**Finding the biaxial strain in the (0001) plane at which In4Se3S (P3m1) reaches a target in-plane stress**

To determine at which biaxial strain in the (0001) plane the in-plane stress of In4Se3S (P3m1) comes to 1.52 GPa (within 0.20 GPa), we performed a series of PBE+D3(BJ) calculations with VASP. Runs can be carried out only at -2, -1, +1 and +2 %, with no intermediate settings.

At -2 %, the initial run returns -1.69 GPa.

With the current value too low, the choice of the next setting follows from the fact that more stretching needs more tensile stress. Accordingly, +1 % is calculated next and yields 0.74 GPa.

According to a linear estimate from the last two runs, the target is reached at about +2.0 %. At +2 %, the closest available setting, we find 1.41 GPa.

With this result inside the tolerance, the search stops, having taken three runs in total.